For LuNbSiGeO8 (I-4m2), we look for the pressure at which the volume per atom equals 11.39 Å³ within 0.02 Å³. Each run uses PBE in the unnamed code. The setting must come from the list 0, 2, 4 and 8 GPa, as these are the only values at which a run is possible.

At 0 GPa, the starting point, the calculation yields 11.58 Å³. So far the value is too high. Given that pressure lowers the volume per atom, the search turns to 2 GPa, where the calculation yields 11.46 Å³. Drawing a straight line through the last two results, we expect the target at about 3.2 GPa. The nearest setting we can use is 4 GPa, which yields 11.35 Å³. The target 11.39 Å³ falls between the results for 2 GPa and 4 GPa, which neighbour each other among the settings. Since neither result lies within the tolerance, the search ends with 4 GPa as the closest setting, at 11.35 Å³. A straight line between the two results reaches the target near 3.3 GPa.

For reference, the next table gathers all of these runs in the sequence in which they were performed.

| pressure (GPa) | volume per atom (Å³) |
|---|---|
| 0 | 11.58 |
| 2 | 11.46 |
| 4 | 11.35 |